The aim of this part is to find the thickness of a film with (010) faces at which the mean nearest-neighbour distance of RhIr3 (C2/m) reaches 2.552 Å, to within 0.002 Å, using PET-OMAD-S calculations in UPET 0.3.1. Only the settings 4.1, 5.4, 6.8 and 8.1 Å were available for the runs.

The first run, at 8.1 Å, gives 2.588 Å. Run one used an end setting and came out too high. That leaves settings on one side only. Next is 6.8 Å, which gives 2.584 Å. The last step went in the right direction but not far enough, so the next run was made further on at 5.4 Å, which gives 2.551 Å. That is within the tolerance, so this run concluded the search.